The question is which share of In replaced by Ga brings the lattice parameter a of AlIn3SbP3 (Cm) to 7.059 Å, within 0.020 Å. Calculations with AM05 in SIESTA 5.4.2 answer it. The set of possible settings is limited to 0, 16.7, 66.7, 83.3 and 100 %.

At 0 %, the first result is 7.294 Å.

The first setting lay at the edge of the range. The resulting value was too high. The search could only continue in one direction. It continued with 66.7 %. The value there is 7.072 Å. This matches the target within the tolerance. The search ends here.